The aim here is to find the thickness of a film with (110) faces at which the minimum direct gap of InSb (zinc blende) reaches 0.664 eV, within 0.020 eV. This is done with calculations using r2SCAN in VASP. For the relaxation of the crystal structures, PBE was used, a different method from the one behind these values. No settings other than 7, 9.4, 11.7 and 14.1 Å can be used in the calculations.

The value at 11.7 Å, the first setting tried, is 0.774 eV. Because the result is too high and the direction is not yet known, a second run is made at 7 Å. This gives 1.034 eV.

This moved away from the target, so the next run goes in the other direction, to 14.1 Å. This gives 0.671 eV. With this value inside the tolerance, the search is finished.